The goal is a maximum zone-centre phonon frequency without LO shift of 718.9 cm⁻¹, within 20.0 cm⁻¹. There are 12 crystals of three elements to choose from, and each is calculated with MACE-MPA-0 in MACE 0.3.16 only when needed. Before starting, look at the mean nearest-neighbour distance of the candidates, which earlier calculations provide:

```
candidate     structure  mean nearest-neighbour distance (Å)
YScSb            P4/nmm                               3.0921
MgCr4O8           F-43m                               1.9636
MgZn4O5            R-3m                               2.1550
TiTaGe           I4/mmm                               2.6631
Si2PbN4           I-42d                               1.8155
Al2SbAs             R3m                               2.5261
AlGa4P5             I-4                               2.3830
ZrZn2Al          P4/mmm                               2.8746
YAlAu      half-Heusler                               2.8792
Cr3WO8               Pm                               1.9328
Ta2MoSi6           C222                               2.5643
Zr2CO            P4/mmm                               2.3159
```

For crystals of three elements, the mean nearest-neighbour distance and the maximum zone-centre phonon frequency without LO shift mostly move in opposite directions in earlier results, with a larger mean nearest-neighbour distance going with a lower maximum zone-centre phonon frequency without LO shift. The choice below follows this.

First, Ta2MoSi6 is calculated, giving 401.9 cm⁻¹. Since the result is too low, we pick a crystal with a smaller mean nearest-neighbour distance, namely Si2PbN4 (1.8155 Å), and get 721.4 cm⁻¹. Here the search ends, since this is the crystal we wanted.